### Finding a crystal with a set density among crystals that contain sulfur

This search covers 8 crystals that contain sulfur and looks for a density of 6.157 g/cm³ within 0.200 g/cm³, using PET-OMat-S as implemented in UPET for one candidate after another. Below is the mean atomic mass of each candidate, known before the search starts.

```
candidate,mean atomic mass (u)
KMnS2 (C2/c),39.54
Cd2Pb3SeS4 (R3m),105.36
Pt8SeS7 (P1),116.50
Sr2NbInS6 (Pmm2),57.53
MgReS4 (P2/m),56.46
Ti2Ni3S2 (R-3m),47.99
NaBiS2 (R-3m),74.02
Na2S (Pnma),26.01
```

To pick candidates we lean on earlier results for crystals that contain sulfur: those with a higher mean atomic mass mostly have a higher density.

Our first calculation is for Pt8SeS7: 10.836 g/cm³. To bring the value down we choose a lower mean atomic mass: Sr2NbInS6 has 57.53 u and gives 3.607 g/cm³. Drawing a straight line through the last two points, we expect the target near a mean atomic mass of 78.33 u. So we take NaBiS2 (74.02 u) and get 5.035 g/cm³. To bring the value up we choose a higher mean atomic mass: Cd2Pb3SeS4 has 105.36 u and gives 6.989 g/cm³. This search ended without a match. Going by the results so far and the rule that guided the search, the crystal we want should have a mean atomic mass between 74.02 u and 105.36 u, but none of the candidates we have not yet tried falls in that range. The closest we came was Cd2Pb3SeS4, at 6.989 g/cm³.